Search over pressure for a set mean nearest-neighbour distance in TiTaNbN3 (P3m1)

For TiTaNbN3 (P3m1), the question is which pressure gives a mean nearest-neighbour distance of 2.123 Å, to within 0.002 Å. It is answered with PBEsol calculations in Quantum ESPRESSO. Calculations are restricted to 0, 5, 10 and 20 GPa, with no values in between.

A first run at 20 GPa yields 2.105 Å.

The value so far is too low. Since pressure usually brings the atoms closer together, the next setting is 10 GPa, which gives 2.123 Å.

That is close enough to 2.123 Å, and the search finishes here.